## A screen of crystals of three elements by band gap

Among 13 crystals of three elements, the question is which has a band gap of 2.5 eV, within 0.2 eV. To answer it, candidates are calculated in turn with GLLB-SC in GPAW. Before these calculations, the structures had been relaxed with another method, PBE. Each candidate's mean atomic mass is known from the start and appears in the following table.

```
candidate  structure  mean atomic mass (u)
NbTl3Se4       I-43m                127.74
Al2SbAs          R3m                 62.66
GaInSe2         I222                 85.62
Ga2HgS4          I-4                 66.90
Pb3SeS2       I4/mmm                127.45
B4SbAs3        P-43m                 48.72
TiCu4S4        I-42m                 47.81
Cd3Te2Se        P3m1                111.90
In4AsP3         Amm2                 78.39
ZnHgS2           R3m                 82.52
Al2GaN3           Cm                 27.62
ZnCdSe2        P-4m2                 83.93
Mg2ZnO3         Immm                 27.00
```

For crystals of three elements, previous results suggest a simple guide: where the mean atomic mass is higher, the band gap is mostly smaller. The candidates are picked with this in mind.

For Pb3SeS2, the first candidate, the calculated band gap is 1.1 eV. Because this is too low, we try GaInSe2, which has a lower mean atomic mass (85.62 u), and obtain 0.6 eV. Contrary to the rule of thumb, GaInSe2 takes the value further from the target. Clearly the mean atomic mass is not the only factor, and we go on. Since the result lies below the target, we turn to a crystal with a lower mean atomic mass. This is TiCu4S4, at 47.81 u, and it gives 2.5 eV. This is close enough to 2.5 eV, so this crystal is the answer to the search.